Among 14 films with (010) faces, I searched for one with an ionisation energy of 5.639 eV, within 0.100 eV. The calculations used PBE in GPAW, one candidate per run. The crystal structures had been relaxed beforehand with r2SCAN, a different method from the one used here. Here is the band gap of each candidate, taken from earlier calculations.

| candidate | crystal structure | film | band gap (eV) |
|---|---|---|---|
| Al2GaSb2As(010) | Imm2 | 6.4 Å | 0.2 |
| CaCl2(010) | Pnnm | 6.5 Å | 5.3 |
| Al4GaAs5(010) | Cm | 4.0 Å | 1.9 |
| SiGe3(010) | Imm2 | 13.1 Å, H-capped | 0.4 |
| GaAlSb2(010) | Pmc2_1 | 7.5 Å | 0.8 |
| Ta2O5(010) | Cmmm | 19.7 Å | 0.8 |
| InAlN2(010) | Pna2_1 | 10.0 Å | 1.3 |
| In3SbP2(010) | Imm2 | 12.9 Å | 0.5 |
| AlGa3P2N2(010) | Cm | 8.8 Å | 1.4 |
| SnSiO4(010) | Cmmm | 12.9 Å | 1.5 |
| ZrGeO4(010) | Cmmm | 13.4 Å | 1.3 |
| SiGeSnN4(010) | P2_1/m | 7.9 Å | 0.2 |
| GeSnTe2(010) | Cm | 12.9 Å | 0.7 |
| MgPbS2(010) | Pmmn | 8.5 Å | 1.4 |

Earlier results tell us something about films with (010) faces. When the band gap is larger, the ionisation energy is mostly higher too. I relied on that. I started with SiGeSnN4(010), which gives 5.491 eV. Too low, so I picked SiGe3(010), whose band gap is larger at 0.4 eV. Its result is 4.243 eV. SiGe3(010) took the result further from the target. That shows the band gap is only a rough guide. With the result too low, the search turns to a larger band gap. Al4GaAs5(010), with 1.9 eV, gives 5.583 eV. That settles it, after three runs in total.